We look for a crystal among 9 crystals that contain nickel with a volume per atom of 12.2 Å³, to within 0.2 Å³. Each candidate is calculated separately, using PBEsol in VASP.

Each candidate's mean atomic mass is known in advance. The values are:

```
candidate	structure	mean atomic mass (u)
FeCo2Ni	P4/mmm	58.10
Ga4Ni3Pt	Cmmm	81.26
NiPdIr2Si3Ge	Pm	88.30
Al2NiCu	P4mm	44.05
Hf2NiRu	P4/mmm	129.19
LiNi	CsCl type	32.82
Hf2TiNiSi4	Pm	71.98
FeNiB8	C2/m	20.10
NiMoSi2	P2_1	52.70
```

To choose the next candidate, the workflow relies on earlier results for crystals that contain nickel: in these, a higher mean atomic mass mostly comes with a larger volume per atom.

The search begins with Hf2TiNiSi4, whose volume per atom is 15.3 Å³. The result is above the target. We move to a crystal with a lower mean atomic mass, LiNi at 32.82 u, and obtain 10.7 Å³. The linear estimate from the last two results is a mean atomic mass of about 45.59 u. We take Al2NiCu, the nearest candidate left with 44.05 u, and obtain 12.7 Å³. For a target of 12.2 Å³, the results so far and the search rule place the required mean atomic mass between 32.82 u and 44.05 u. None of the candidates not yet tried has a mean atomic mass in that window, so the search ends without a match after three runs. The best result was 12.7 Å³, found for Al2NiCu.